At which biaxial strain in the (111) plane does the volume per atom of MgO (rock salt) come to 9.369 Å³ within 0.040 Å³? This was determined from a series of PBE calculations performed with VASP. Runs are available at -2.4, -1.2, 0, +1.2 and +2.4 % and at no other settings.

At +2.4 %, the calculated value is 9.960 Å³. Given that stretching a crystal usually gives it more volume, and that the value found so far is too high, the search continues at +1.2 %. The result there is 9.767 Å³. From the last two runs, a linear estimate puts the target at approximately -1.3 %. At -1.2 %, the closest available setting, the value is 9.384 Å³. With the target of 9.369 Å³ now matched within the tolerance, the search ends after three runs.